# Selecting one of the crystals of space group P6_3/mmc by its volume per atom

Which of 10 crystals of space group P6_3/mmc reaches a volume per atom of 20.8 Å³, within 0.3 Å³? To answer this, I computed the volume per atom of one candidate at a time with PBEsol in the unnamed code.

I list below the mean atomic mass of each candidate, which is known in advance.

```
candidate	mean atomic mass (u)
TiN	31
Cu2Sn3	97
LiAlGa	35
ScTlS2	78
In3Ni	101
ZnSiPb	100
Zr2S	72
CuAgSi	67
Ba2Mn2Bi2O	117
LiTi2	34
```

Earlier results for crystals of space group P6_3/mmc show that those with a higher mean atomic mass mostly have a larger volume per atom. I used this trend to guide the choice of candidates.

The search opened with TiN, which yielded 10.9 Å³. The value falls short of the target. I therefore chose a candidate with a higher mean atomic mass, namely Cu2Sn3 (97 u), and obtained 20.3 Å³. A linear estimate from the last two results places the target near a mean atomic mass of 101 u. The nearest remaining candidate is In3Ni, with 101 u, which gave 23.0 Å³. This is too high, so I turned to a crystal with a lower mean atomic mass: ZnSiPb, whose mean atomic mass is 100 u. It gave 20.9 Å³. This matches the target of 20.8 Å³ within the tolerance, so the search ended here after four runs.